### Finding the right biaxial strain in its plane for the electron affinity of Bi2Te3 (single layer)

In this part we want to find the biaxial strain in its plane at which the electron affinity of Bi2Te3 (single layer) reaches 4.75 eV, within 0.02 eV. To answer this we ran calculations with PW91 in SIESTA. The runs were limited to -1, 0, +1 and +2 %, so no other settings were available to us.

We started at 0 % and got 4.45 eV. This is too low, and one run cannot tell us which way to go, so we tried -1 % next. It gives 4.30 eV.

Drawing a straight line through the last two results puts the target near +2.0 %, so we ran the closest available setting, +2 %, and got 4.74 eV. This is close enough to 4.75 eV, and we are done after three runs.